Finding a target Young's modulus among crystals that contain zirconium

Among 11 crystals that contain zirconium, the search looks for one with a Young's modulus of 436.2 GPa (within 8.0 GPa). Each candidate is calculated separately with PET-OMat-S in UPET. Listed below is the mean nearest-neighbour distance for each candidate, known from calculations carried out earlier.

| candidate | structure | mean nearest-neighbour distance (Å) |
|---|---|---|
| ZrHf2TiVN5 | Imm2 | 2.1747 |
| Zr2TaMoC4 | C2/m | 2.2538 |
| ZrAl2W3C2 | P3m1 | 2.3136 |
| Zr3VC4 | Pm-3m | 2.2972 |
| ZrHf2TiN4 | P2/m | 2.2340 |
| Zr3HfAl2C2 | P3m1 | 2.4745 |
| Zr2VRu3Si3 | Amm2 | 2.5272 |
| Zr4Pd3PtGe4 | Pm | 2.6356 |
| Zr2Ti2VN5 | Immm | 2.1641 |
| ZrTiInC | P-6m2 | 2.4332 |
| ZrTaSi4 | F222 | 2.6114 |

Within crystals that contain zirconium, previous results show an opposite trend between the two properties: as the mean nearest-neighbour distance increases, the Young's modulus mostly decreases. The next candidate is chosen with this in mind.

For the first candidate, ZrTaSi4, the calculation gives 263.8 GPa.

That is below the target. The next candidate therefore has a smaller mean nearest-neighbour distance: Zr2TaMoC4, at 2.2538 Å, which gives 438.8 GPa.

It matches the target of 436.2 GPa, so the search ends here.